## Adjusting pressure to reach a target change in volume per atom in BeSe (NiAs type)

At which pressure does the change in volume per atom of BeSe (NiAs type) come to -2.00 %, to within 0.20 %? This question is addressed through PBEsol calculations carried out in GPAW 26.7.0. The runs are restricted to 2, 4, 6 and 8 GPa, and no other settings are available.

The initial run was made at 8 GPa and produced -6.99 %. The starting setting was the most extreme one available. Its value fell short of the target. Settings on the far side do not exist, so the search moved the other way. With 4 GPa, the value is -3.80 %. A linear estimate from the last two results places the target at about 1.7 GPa. The run was made at 2 GPa, the closest setting available, and yielded -1.99 %. The search is therefore complete, having required three runs in total.